The goal is a minimum direct gap of 1.453 eV for Ba2ZrPbO6 (P4/mmm), with a tolerance of 0.010 eV, and the setting we vary is the biaxial strain in the (110) plane. Each run is a vdW-DF-C09 calculation in SIESTA. The set of possible runs is limited to -1, -0.5, 0, +0.5 and +1 %.

At 0 %, the first calculation comes out at 1.400 eV.
We're below the target, and from one run we can't see which way to go. The next run, at +0.5 %, gives 1.353 eV.
A straight line through the last two results hits the target at roughly -0.56 %. The nearest setting to that is -0.5 %, which gives 1.447 eV.
This result is within the tolerance, which ends the search.